This section determines the pressure for which Mg (hcp) has a volume per atom of 22.52 Å³, with a tolerance of 0.04 Å³. The calculations were done with SIESTA at the PBE level. Calculations are available only at the following settings: 0, 0.5, 1 and 1.5 GPa.

Run 1 at 0 GPa gives 22.81 Å³. So far the value is too high. It is known that pressure lowers the volume per atom. The next setting is therefore 0.5 GPa, which gives 22.54 Å³. The result is within the tolerance, so no further runs are needed. Total: two runs.